**Tuning the density of MgSnN2 (P3m1) through the biaxial strain in the (11-20) plane**

For MgSnN2 (P3m1), the biaxial strain in the (11-20) plane is varied until the density reaches 4.991 g/cm³ within 0.009 g/cm³. Each run is a MACE-MPA-0 calculation in MACE 0.3.16. At present, the runs are limited to -1.6, -0.8, 0, +0.8 and +1.6 %.

First, at 0 %: 4.895 g/cm³.

It is known that stretching a crystal usually lowers its density. With the current value too low, the next setting is −0.8 %, and it gives 4.941 g/cm³.

Following a straight line through the last two points, the target should be reached near −1.67 %. At −1.6 %, the closest available setting, the result is 4.985 g/cm³.

This is within the tolerance, so the search ends here.